### Mean nearest-neighbour distance of NiW (P4/mmm) as a function of shear strain between [100] and [001]

We look for the shear strain between [100] and [001] at which NiW (P4/mmm) has a mean nearest-neighbour distance of 2.608 Å. A deviation of up to 0.002 Å is accepted. Each run is a PBEsol calculation with the unnamed code. Runs can be done at 0, +1.2, +2.4 and +3.6 % and nowhere else. Any answer has to come from one of these settings.

Run 1 is at 0 % and gives 2.629 Å. Run one sat at the edge of the available settings. The value it gave was too high. So the search can only move one way from here. Next up is +2.4 %, which gives 2.607 Å. This matches 2.608 Å within the tolerance. No further runs are needed.